# Matching the density of ScTaO4 (Pnc2) to a goal through the strain along [001] under uniaxial stress

We want to find the strain along [001] under uniaxial stress at which ScTaO4 (Pnc2) has a density of 6.688 g/cm³, give or take 0.004 g/cm³. To find it, we run MACE-MPA-0 calculations in MACE 0.3.16. The available settings are limited to -1.6, -0.8, 0, +0.8 and +1.6 %.

At 0 %, the first calculation yields 6.712 g/cm³. Our current value is too high, and stretching a crystal usually lowers its density. The search therefore moves to +1.6 %, which gives 6.668 g/cm³.

A linear estimate from the last two runs points to about +0.87 %. The nearest setting we can use is +0.8 %, and it gives 6.689 g/cm³. That is within the tolerance, so the search ends here.

For reference, here are all of these runs again, in the order they were carried out.

<table>
<tr><th>strain (%)</th><th>density (g/cm³)</th></tr>
<tr><td>0</td><td>6.712</td></tr>
<tr><td>1.6</td><td>6.668</td></tr>
<tr><td>0.8</td><td>6.689</td></tr>
</table>